## Tuning the density of NiCl2 (R-3m) by biaxial strain in the (0001) plane

The aim was to find the biaxial strain in the (0001) plane at which NiCl2 (R-3m) attained a density of 3.74 g/cm³ within 0.01 g/cm³. Calculations were performed with PBE+D3(BJ) in GPAW. Only the settings -4.5, -3, -1.5 and 0 % were available for the calculations.

The first run, at 0 %, gave 3.67 g/cm³. It is known that stretching a crystal usually lowers its density. As the current value was too low, −3 % was tried next and yielded 3.82 g/cm³. A straight line through the last two runs reached the target at about −1.4 %. The nearest available setting, −1.5 %, gave 3.74 g/cm³. With this value within the tolerance, the search ended.

The following table records every run described above, in chronological order.

| strain (%) | density (g/cm³) |
|---|---|
| 0 | 3.67 |
| −3 | 3.82 |
| −1.5 | 3.74 |